Out of 10 films with (11-20) faces that contain selenium, we wanted the one whose ionisation energy is 6.00 eV, give or take 0.05 eV. Each candidate was calculated in turn with r2SCAN, using the unnamed code.

The table below lists the band gap for each candidate, as known from earlier calculations.

| candidate | crystal structure | film | band gap (eV) |
|---|---|---|---|
| ZnCdSe2(11-20) | P3m1 | 12.4 Å | 1.916 |
| MnZn4Se5(11-20) | R3m | 4.1 Å | 2.042 |
| Zn2BeSe2S(11-20) | P3m1 | 5.7 Å | 2.556 |
| Hg2SeS(11-20) | P3m1 | 6.4 Å | 1.323 |
| ScInSe2(11-20) | R3m | 9.6 Å | 1.077 |
| Pb5Te2Se2S(11-20) | R3m | 6.6 Å | 0.850 |
| Be3CdSeS3(11-20) | R3m | 9.0 Å | 2.244 |
| Mg2Zn3TeSe4(11-20) | R3m | 8.2 Å | 2.606 |
| Cd2Hg2Te3Se(11-20) | R3m | 11.6 Å | 0.909 |
| Zn2BeTeSe2(11-20) | P3m1 | 9.9 Å | 2.453 |

A helpful pattern from earlier work on films with (11-20) faces that contain selenium is that those with a larger band gap mostly have a higher ionisation energy. We can use that to decide which candidate to try.

Starting with MnZn4Se5(11-20), the calculated ionisation energy is 5.67 eV. This is less than the target, which points toward a larger band gap. Zn2BeTeSe2(11-20), with 2.453 eV, gives 5.82 eV. Too low, so the next choice is a crystal whose band gap is larger. That is Mg2Zn3TeSe4(11-20), at 2.606 eV, and it comes out at 6.04 eV. This crystal is the answer, since its result is within the tolerance of the target.